AlN (rock salt): finding the share of N replaced by P that gives the wanted lattice parameter a

Runs with LAK in VASP 6.6.1 are used to pin down the share of N replaced by P at which the lattice parameter a of AlN (rock salt) equals 4.37 Å, to within 0.05 Å. Worth bearing in mind that runs are limited to 0, 25, 50, 75 and 100 %.

The first run, at 50 %, gives 4.63 Å. As the value is too high and a single run gives no direction, the next run is at 25 %. It comes out at 4.36 Å. That is near enough to 4.37 Å. Search finished after two runs. Exactly 4.37 Å would fall at about 25.9 %, interpolating between the runs.